Determination of the biaxial strain in the (001) plane that yields a target minimum direct gap in ScGaN2 (C2/m)

For ScGaN2 (C2/m), the biaxial strain in the (001) plane is sought at which the minimum direct gap comes to 1.187 eV, with a tolerance of 0.010 eV. The runs are LDA calculations performed in CP2K 2026.2. Only the settings 0, +1, +2 and +3 % are accessible to the calculations.

The search begins at +3 %, where the value is 1.125 eV.

The search began at an extreme of the available settings. The value obtained there was too low, which leaves only settings on one side. Of these, +2 % is taken next and gives 1.181 eV. This meets the target: at +2 % the value is 1.181 eV, after two runs in total.